Screening crystals of space group P3m1 for a wanted minimum direct gap

The question for this entry: which of 15 crystals of space group P3m1 has a minimum direct gap of 3.35 eV, within 0.10 eV? We calculate the minimum direct gap with G0W0@PBE in VASP 6.6.1, one candidate at a time. The atomic positions and cell shapes used here were obtained earlier with PBEsol.

For every candidate we already know the mean atomic mass. It is listed below.

| candidate | mean atomic mass (u) |
|---|---|
| Mg3TeSeS | 52 |
| Si2PbC3 | 50 |
| AlBSbP | 48 |
| Al2BP3 | 26 |
| SrAlSiH | 36 |
| NaLi5As2 | 26 |
| Al6As5P | 47 |
| BeCdNCl | 43 |
| ScBiO3 | 60 |
| B2SbAs | 55 |
| ScAl3N4 | 23 |
| YAl2N3 | 31 |
| ZnSiCS | 34 |
| YInN2 | 58 |
| Si2Sn | 58 |

Earlier results for crystals of space group P3m1 show that those with a higher mean atomic mass mostly have a smaller minimum direct gap. We use this to guide the choice among the candidates. First up is Al6As5P, with a result of 2.85 eV. Too low. The next candidate is BeCdNCl, with a lower mean atomic mass of 43 u, and it gives 1.23 eV. The value for BeCdNCl moved the wrong way, which shows that the mean atomic mass is not the whole story. We keep going. Since we fell short, we look for a lower mean atomic mass. ScAl3N4, at 23 u, gives 4.50 eV. Fitting a straight line to the last two results gives an estimated mean atomic mass of 30 u. YAl2N3, at 31 u, is the best match left. It yields 3.62 eV. Drawing a straight line through the last two points, we expect the target near a mean atomic mass of 33 u. So we take ZnSiCS (34 u) and get 3.31 eV. That is close enough to 3.35 eV, and this crystal is the one we were after.